Among 9 crystals that contain strontium, we look for a band gap of 1.89 eV, within 0.20 eV. One candidate at a time, LDA calculations in GPAW give the band gap.

We start from the formation energy of each candidate, which earlier calculations provide. These values appear in the table below.

| candidate | structure | formation energy (eV/atom) |
|---|---|---|
| Sr2PI | R-3m | −1.62 |
| Sr2HfGeO6 | Fm-3m | −3.20 |
| SrCaZnN2 | Cmcm | −0.87 |
| Sr2TiMnSe6 | Fm-3m | −1.06 |
| SrCaHf2O6 | Amm2 | −3.63 |
| BaSrTiSnO6 | Pmmm | −3.04 |
| Sr2NbBiO6 | Amm2 | −2.66 |
| Sr2NbPbO6 | P4/mmm | −2.61 |
| Ba2SrCaTi4O12 | Imm2 | −3.49 |

Earlier results for crystals that contain strontium suggest a rule of thumb. If the formation energy is higher, the band gap is mostly smaller, and this steers the search. Our first calculation, for Sr2NbBiO6, yields 0.74 eV. The value falls short, and Ba2SrCaTi4O12 (formation energy −3.49 eV/atom, which is lower) comes next, giving 1.97 eV. This is the crystal we look for, and no further candidates are needed.